For In (I-43d), the biaxial strain in the (001) plane is sought that gives a mean nearest-neighbour distance of 3.12 Å to within 0.01 Å. Each setting is evaluated with PET-OMAD-S in UPET. Runs can be carried out at -3, -2, -1 and 0 %, and at no other settings.

Starting at 0 %, the calculation returns 3.16 Å. It is known that stretching a crystal usually moves its atoms apart. With the current value too high, the search therefore continues at -1 %, where the result is 3.14 Å. Drawing a straight line through the two most recent results puts the target near -2.0 %. The closest setting that can be used, -2 %, yields 3.12 Å. The result is close enough to the target value of 3.12 Å, so the search ends after three runs.